For AlBiO3 (R3m), the strain along [11-20] under uniaxial stress giving a volume per atom of 11.56 Å³, with a tolerance of 0.01 Å³, was searched for. The calculations were carried out at the PW91 level using VASP. For this search, computations are limited to the settings -0.75, 0, +0.75 and +1.5 %.

At +0.75 %, a value of 11.51 Å³ was obtained in the first run.

So far the result is too low. It is known that stretching a crystal usually gives it more volume. Accordingly, +1.5 % is chosen as the next setting, and 11.56 Å³ is obtained.

The tolerance is met, and the search is concluded with two runs in total.